I am looking for a crystal among 13 crystals of space group Imm2 that contain oxygen whose effective electron mass is 0.509 mₑ, give or take 0.020 mₑ. Each candidate is calculated separately with PBEsol in VASP.

Earlier calculations give the minimum direct gap for each candidate, as follows.

| candidate | minimum direct gap (eV) |
|---|---|
| BaCaHf2O6 | 4.058 |
| SiGe2SnO8 | 1.748 |
| LaYAl2O6 | 4.104 |
| SiGeSnPbO8 | 0.458 |
| Sn2Pb4P2O13 | 1.384 |
| Si2SnPbO8 | 1.222 |
| BaSrTi2O6 | 1.961 |
| BaSn2PbO6 | 1.756 |
| Zn3Pb5O8 | 1.639 |
| BaSrCdO3 | 0.819 |
| Mg2Zn2CdO5 | 0.844 |
| SrHfAl2O6 | 4.010 |
| AlInCu2O4 | 1.115 |

For crystals of space group Imm2 that contain oxygen, earlier results link a larger minimum direct gap to a larger effective electron mass in most cases. That guided which candidate I took.

Starting with SrHfAl2O6, I obtain an effective electron mass of 1.112 mₑ. That is too high, so the next candidate should have a smaller minimum direct gap. I chose Sn2Pb4P2O13, whose minimum direct gap is 1.384 eV. It gives 0.233 mₑ. From the last two runs, a straight line reaches the target at a minimum direct gap of about 2.209 eV. I took BaSrTi2O6 (1.961 eV), the nearest one left, and got 0.618 mₑ. The straight line through the last two results meets the target near a minimum direct gap of 1.798 eV, so I ran BaSn2PbO6, whose minimum direct gap of 1.756 eV is the closest left. It gives 0.522 mₑ. This crystal meets the criterion, so I stopped after four runs.